**Screening films with (100) faces by ionisation energy: a guide for beginners**

Our question is which of 12 films with (100) faces has an ionisation energy of 4.729 eV, allowing a tolerance of 0.200 eV. We calculate the ionisation energy with PBEsol in SIESTA 5.4.2, one candidate after another. Earlier calculations have already provided the band gap for every candidate, as shown in the table below.

```
candidate      crystal structure                     film  band gap (eV)
AlGa2P3(100)               I-4m2                    5.8 Å           0.34
Ba2SrS3(100)                   –  11 Å, Ba at the surface           1.66
Nb2SeCO2(100)               P2_1                    5.4 Å           0.95
Si2SO3(100)                    –    8 Å, S at the surface           0.52
HfO2(100)               I4_1/amd                    8.0 Å           4.12
Sc3In2N5(100)               C2/m                   18.6 Å           0.37
SiGeSn(100)                 C2/m         12.4 Å, H-capped           0.46
KIO3(100)                 P2_1/m                    8.3 Å           3.20
MgZnF4(100)              P-42_1m                    9.5 Å           4.77
Zn3Te2Se(100)               Imm2                    8.4 Å           2.19
AlPS4(100)                   I-4                   11.1 Å           1.85
MgTa2O6(100)            P4_2/mnm                    9.5 Å           3.21
```

To choose among the candidates, we rely on earlier results for films with (100) faces. In those, a larger band gap has mostly been accompanied by a higher ionisation energy.

A first calculation for AlPS4(100) gives 6.298 eV. This is too high, so we next try a crystal with a smaller band gap: Sc3In2N5(100), whose band gap is 0.37 eV. It gives 3.675 eV. Estimate by straight line: band gap ≈ 0.96 eV. Next Nb2SeCO2(100) (0.95 eV): 5.170 eV. From a linear estimate based on the last two results, the target lies at a band gap of about 0.78 eV. Among those left, Si2SO3(100) is nearest (0.52 eV) and gives 4.181 eV. This is where the search finishes, and it finishes without finding the crystal we wanted. From what we have learned so far, and following the rule behind the search, its band gap ought to fall between 0.52 eV and 0.95 eV. None of the remaining candidates has a band gap in that interval, so no further runs are needed. For reference, the best result came from Nb2SeCO2(100), at 5.170 eV.